Matching a required maximum zone-centre phonon frequency without LO shift within crystals that contain zirconium

Among 16 crystals that contain zirconium, I looked for one with a maximum zone-centre phonon frequency without LO shift of 191 cm⁻¹ to within 20 cm⁻¹, running PBE in Quantum ESPRESSO on one candidate after the other. The table lists the mean nearest-neighbour distance for each candidate, as obtained in earlier calculations.

| candidate | structure | mean nearest-neighbour distance (Å) |
|---|---|---|
| RbZr2InO6 | I-42m | 2.197 |
| CaZrO3 | cubic perovskite | 2.238 |
| ZrPtSn | half-Heusler | 2.777 |
| ZrTi3O8 | P-4m2 | 1.981 |
| ZrTiO4 | Cmmm | 2.004 |
| Li2ZrN2 | P-3m1 | 2.121 |
| Ba2ZrPbO6 | Fm-3m | 2.290 |
| Zr2HfSiO8 | Cmm2 | 1.937 |
| Zr3Hf | Cu3Au type | 3.193 |
| ZrH | P4_2/mmc | 2.046 |
| ZrO2 | fluorite | 2.216 |
| ZrHf | CsCl type | 3.082 |
| ZrSe2 | P4_2/nmc | 2.698 |
| ZrZn3 | Fm-3m | 2.769 |
| ZrTiO4 | I-4m2 | 1.996 |
| Zr2CN | P-3m1 | 2.323 |

Earlier results for crystals that contain zirconium show that those with a larger mean nearest-neighbour distance mostly have a lower maximum zone-centre phonon frequency without LO shift. That guides the choice of the next candidate.

The search begins with Ba2ZrPbO6, which gives 709 cm⁻¹.

That is too high, so the next pick has a larger mean nearest-neighbour distance: ZrHf, with 3.082 Å. It gives 153 cm⁻¹.

That is too low, so the next pick has a smaller mean nearest-neighbour distance: ZrPtSn, with 2.777 Å. It gives 181 cm⁻¹.

That matches the target within the tolerance, so the search stops with this crystal.